Tuning the pressure of HfS2 (CdI2 type) through the uniaxial strain along x

The question was at which uniaxial strain along x the pressure of HfS2 (CdI2 type) reached -1.28 GPa, within 0.05 GPa. We answered it with PBE+D3(BJ) calculations in the unnamed plane-wave code. The answer had to come from runs at -3, -2.5, -2, -1.5, -1, -0.5, +0.5, +1, +1.5, +2 and +2.5 %. Those were the only settings allowed.

A first run at -3 % came out at 1.95 GPa.

Stretching a crystal lowers the pressure in it. The value so far was too high, so this fixed the side to search. We ran -2 % and obtained 1.26 GPa.

A straight line through the last two runs reached the target at about +1.68 %. The nearest available setting was +1.5 %. It gave -0.86 GPa.

From the last two runs, a straight line gave about +2.19 %. We took +2 %, the closest available. It gave -1.13 GPa.

A linear estimate put the target at about +2.28 %. The next run used +2.5 %, the nearest setting. Result: -1.39 GPa.

The target of -1.28 GPa fell between the results for +2 % and +2.5 %. These were neighbours among the settings. Neither came within the tolerance. The search found no setting. The nearest result was -1.39 GPa, for +2.5 %. A linear estimate put the target at about +2.29 %.